**Search among crystals of space group P3m1 that contain nitrogen for a target density of states near the Fermi level**

Goal: find which of 8 crystals of space group P3m1 that contain nitrogen has a density of states near the Fermi level of 0.22 states/eV per atom, within 0.01 states/eV per atom. Candidates are calculated one at a time with PBE+D3(BJ) in Quantum ESPRESSO. For each candidate, the volume per atom from earlier calculations is listed below.

```
candidate  volume per atom (Å³)
AlB3PN3                     8.3
AlB3AsN3                    8.7
InPN2                      13.9
AlB3SbN3                    9.6
In2B2PN3                   13.1
GaB3P2N2                   11.3
Ga2B2PN3                   11.5
Al2B2SbN3                  11.0
```

Earlier results for crystals of space group P3m1 that contain nitrogen show that those with a larger volume per atom mostly have a higher density of states near the Fermi level. This guides the choice.

We start with AlB3SbN3. Its density of states near the Fermi level comes out as 0.11 states/eV per atom.

The result is below the target, so the next candidate has a larger volume per atom. Ga2B2PN3, at 11.5 Å³, gives 0.23 states/eV per atom.

At 0.23 states/eV per atom, Ga2B2PN3 meets the target after two runs.